Co2W (cubic Laves): finding the right share of Co replaced by Ir for a target volume per atom

Here's the question. At what share of Co replaced by Ir does the volume per atom of Co2W (cubic Laves) reach 12.064 Å³, within 0.200 Å³? We answer it with PBEsol calculations in the unnamed code. The choices are 0, 25, 50, 75 and 100 %. Those are the only settings we can run.

At 25 %, the result is 12.559 Å³. That's our starting point.

We're above the target. Which way to move? One run can't say. So we try 0 %, and get 11.623 Å³. No setting hits the target. 12.064 Å³ falls between the results of 0 % and 25 %, which are neighbours. Both miss the tolerance. 0 % comes closest, at 11.623 Å³. Drawing a line between them, we would hit the target near 12 %.